This section searches for the pressure that brings the lattice parameter c of La2ScFeO6 (P4/mmm) to 7.729 Å, to within 0.006 Å, using PBE calculations in VASP. Calculations can be run only at the settings 0, 3, 6 and 9 GPa, so the answer has to be taken from among these values.

The first run, at 0 GPa, gives 7.849 Å. It is known that pressure usually shortens the lattice parameters. As the value obtained so far is too high, the search moves to 3 GPa, and the result there is 7.806 Å. Following a straight line through the last two runs, the target lies near 8.4 GPa. The next run uses 9 GPa, the nearest setting, and gives 7.731 Å. Since this falls within the tolerance, the search is complete after three runs.